The aim is to find, among 13 crystals of space group P4_2/mnm, one whose shear modulus equals 35.1 GPa within 4.0 GPa. Candidates are calculated one at a time with r2SCAN, using VASP.

Values of mean nearest-neighbour distance for all candidates, known from earlier calculations, are collected in the table below.

| candidate | mean nearest-neighbour distance (Å) |
|---|---|
| GaP | 2.34 |
| AlAs | 2.44 |
| CdO | 2.17 |
| InP | 2.54 |
| FeF2 | 1.98 |
| SnO2 | 2.06 |
| GeO2 | 1.88 |
| MnF2 | 2.09 |
| Ge | 2.46 |
| MgO | 1.95 |
| NiF2 | 1.99 |
| HfO2 | 2.08 |
| AlN | 1.86 |

Earlier results for crystals of space group P4_2/mnm show that those with a larger mean nearest-neighbour distance mostly have a lower shear modulus. This guides the choice of candidates. For GeO2, the first candidate, the shear modulus comes out as 150.5 GPa. Since the result exceeds the target, the next candidate has a larger mean nearest-neighbour distance. This is Ge (2.46 Å), which gives 38.2 GPa. This crystal is therefore the one sought, found after two runs.